At which pressure does LaYTi2O6 (P4/mmm) reach a lattice parameter a of 5.455 Å, within 0.004 Å? PBEsol calculations in VASP answer this. The search is restricted to the settings 0, 3, 6 and 9 GPa.

A first run at 9 GPa yields 5.410 Å. Pressure usually shortens the lattice parameters. With the value too low, the search moves to 3 GPa, which gives 5.458 Å. The result is close enough to 5.455 Å, so the search is complete after two runs. Exactly 5.455 Å would need about 3.38 GPa, by interpolation between runs.